## Target density for Sr3ZrTi2O9 (P4/mmm) and the biaxial strain in the (110) plane that yields it

Target: a density of 5.124 g/cm³ for Sr3ZrTi2O9 (P4/mmm), within 0.010 g/cm³. The biaxial strain in the (110) plane is varied. Runs use PBEsol in VASP 6.6.1. Runs are available only at -1, 0, +1 and +2 %.

First run: +2 %, giving 5.063 g/cm³. Current value: too low. It is known that stretching a crystal usually lowers its density. That points to 0 %, which gives 5.199 g/cm³. By a straight line through the last two results, the target lies near +1.1 %. So the next run is at +1 %. It gives 5.130 g/cm³. That is close enough to 5.124 g/cm³. Search done after three runs.